Finding the biaxial strain in its plane that sets the mean nearest-neighbour distance of PtS2 (single layer)

Goal: find the biaxial strain in its plane that gives PtS2 (single layer) a mean nearest-neighbour distance of 2.4067 Å, to within 0.0030 Å. Each run is a PBEsol calculation in ABINIT. Calculations exist for 0, +1, +2 and +4 % and for no other settings.

Starting at +1 % yields 2.3894 Å. The value so far is too low. Since stretching a crystal usually moves its atoms apart, the next setting is +2 %. It gives 2.3967 Å. From the last two runs, a straight line hits the target at roughly +3.4 %. At +4 %, the closest setting, the result is 2.4141 Å. No setting meets the target. +2 % and +4 % are neighbours, and the target of 2.4067 Å lies between their results. Neither is within the tolerance. The closest is +4 %, with 2.4141 Å. A straight line between the two reaches 2.4067 Å at about +3.1 %.

The runs appear below in the order in which they were done.

```
strain (%)	mean nearest-neighbour distance (Å)
1	2.3894
2	2.3967
4	2.4141
```